At which strain along [1-100] under uniaxial stress does the volume per atom of Ti3Co3Si2Ge (P-6) come to 12.485 Å³, within 0.010 Å³? This is determined below with LDA in VASP. The settings considered here are restricted to -2.4, -1.2, 0, +1.2 and +2.4 %.

An initial run is made at -1.2 % and results in 12.431 Å³.
It is known that stretching a crystal usually gives it more volume. With the current value too low, the calculation was therefore repeated at +1.2 %, which yielded 12.549 Å³.
A straight line through the last two runs reaches the target at about -0.1 %. The nearest available setting, 0 %, gives 12.490 Å³.
The result is therefore sufficiently close to the target of 12.485 Å³, and no further runs were needed.

For reference, the runs discussed above are collected in the table below in the sequence in which they were carried out.

```
strain (%)  volume per atom (Å³)
-1.2                      12.431
1.2                       12.549
0                         12.490
```